Locating a crystal of specified bulk modulus among crystals of space group P4/mmm

Which of 8 crystals of space group P4/mmm has a bulk modulus of 169 GPa, within 8 GPa? The bulk modulus is calculated for one candidate at a time with PET-MAD-S 1.6 in UPET 0.3.1. The mean nearest-neighbour distance of each candidate is known from earlier calculations and is listed below.

| candidate | mean nearest-neighbour distance (Å) |
|---|---|
| W3MoSe12 | 2.4395 |
| K2ClF | 2.9655 |
| ZrTiN2 | 2.2220 |
| AlSnS2F | 2.3071 |
| GaInN2 | 2.2298 |
| YSc2N3 | 2.2545 |
| Rb2ClF | 3.1228 |
| Na2ClF | 2.6004 |

Earlier results for crystals of space group P4/mmm show that those with a larger mean nearest-neighbour distance mostly have a lower bulk modulus. This guides the choice of candidate. The first candidate is W3MoSe12, with a bulk modulus of 78 GPa. With the result below the target, ZrTiN2 follows, having a mean nearest-neighbour distance of 2.2220 Å, which is smaller. Its result is 241 GPa. A linear estimate from the last two results places the target near a mean nearest-neighbour distance of 2.3181 Å. The closest remaining candidate is AlSnS2F, at 2.3071 Å, which yields 97 GPa. Linear estimation from the last two results points to a mean nearest-neighbour distance near 2.2645 Å. YSc2N3, whose mean nearest-neighbour distance is 2.2545 Å, is the closest left, and it gives 168 GPa. That result is within the tolerance, and this crystal is therefore the one sought.